This section searches 10 crystals that contain zinc for a formation energy of -1.23 eV/atom, within 0.05 eV/atom. Each candidate is calculated in turn with PBEsol+D3 in SIESTA 5.4.2.

Earlier calculations give the volume per atom for every candidate. They are listed below.

\begin{tabular}{lr}
\hline
candidate & volume per atom (Å³) \\
\hline
Zn2In2O5 (P6\_3/mmc) & 12.915 \\
Mg5ZnSe6 (Cmmm) & 19.776 \\
Zn2HgSe2S (I-4m2) & 22.987 \\
ZnSiN2 (R3m) & 10.329 \\
MgZn3Se2S2 (P3m1) & 21.131 \\
Mg5ZnS6 (Cmmm) & 17.126 \\
Mg5ZnO6 (Cmmm) & 9.352 \\
ZnCdSn2O6 (R3) & 12.008 \\
MgZnBr4 (P2/m) & 24.670 \\
ZnSnSe2 (R3m) & 25.885 \\
\hline
\end{tabular}

For crystals that contain zinc, earlier results link volume per atom and formation energy. A higher value of one mostly comes with a higher value of the other. The choice of candidates follows this.

A first calculation for Mg5ZnO6 yields a formation energy of -2.81 eV/atom.

The target is higher than this. A larger volume per atom is needed. Zn2HgSe2S, with 22.987 Å³, yields -0.51 eV/atom.

A linear estimate from the last two results gives a volume per atom of about 18.719 Å³. The closest remaining candidate is Mg5ZnSe6, with 19.776 Å³. Its result is -1.21 eV/atom.

The result matches the target of -1.23 eV/atom within the tolerance. The search ends with this crystal.